## Which of the crystals that contain yttrium meets the formation energy requirement

We look for a crystal with a formation energy of -0.851 eV/atom, within 0.100 eV/atom, among 15 crystals that contain yttrium. Candidates are calculated one at a time with optB88-vdW, using VASP 6.6.1.

The following table gives the mean nearest-neighbour distance of the candidates, based on earlier calculations.

```
candidate         structure  mean nearest-neighbour distance (Å)
YScInN3                P3m1                               2.3264
YRu2Si2              I4/mmm                               2.5389
YMg3                  Fm-3m                               3.1505
YScGaN3                P3m1                               2.2587
Y6Al2N                Fm-3m                               2.5774
LuYF6                  P2/m                               2.2117
Y6Al2C                Fm-3m                               2.6122
YAlO3      cubic perovskite                               2.0026
YAlO3                  R-3c                               1.9684
LuYZrTa                Pmm2                               3.0966
YSn3             Cu3Au type                               3.3398
LaY4Mg5              P4/mmm                               3.2791
YScAlN3                P3m1                               2.2247
YAl3             Cu3Au type                               3.0171
YAlO3              P6_3/mmc                               1.9410
```

For crystals that contain yttrium, earlier results indicate that the formation energy is mostly higher where the mean nearest-neighbour distance is larger. The choice of candidates follows this trend.

The search begins with YSn3. Its formation energy is -0.447 eV/atom.

That is too high. A candidate with a smaller mean nearest-neighbour distance is needed, so YMg3 (3.1505 Å) comes next and gives -0.088 eV/atom.

With YMg3, the value moved away from the target despite the rule of thumb, so the mean nearest-neighbour distance is not the whole story. The search carries on from here. Since the value is too high, the next choice is LuYZrTa, with a smaller mean nearest-neighbour distance of 3.0966 Å. The result is 0.203 eV/atom.

The result for LuYZrTa moved away from the target, against the rule of thumb, so the mean nearest-neighbour distance does not settle the matter on its own. The search continues. Since the value is too high, the next choice is Y6Al2C, with a smaller mean nearest-neighbour distance of 2.6122 Å. The result is -0.398 eV/atom.

From the last two results, a straight line reaches the target at a mean nearest-neighbour distance of roughly 2.2471 Å. The remaining candidate closest to this is YScGaN3, at 2.2587 Å, and it gives -1.366 eV/atom.

A straight line through the last two results puts the target at a mean nearest-neighbour distance of about 2.4468 Å. Of the candidates left, YRu2Si2 comes nearest, at 2.5389 Å, and it gives -0.860 eV/atom.

The result lies within the tolerance, which makes this the crystal the search set out to find.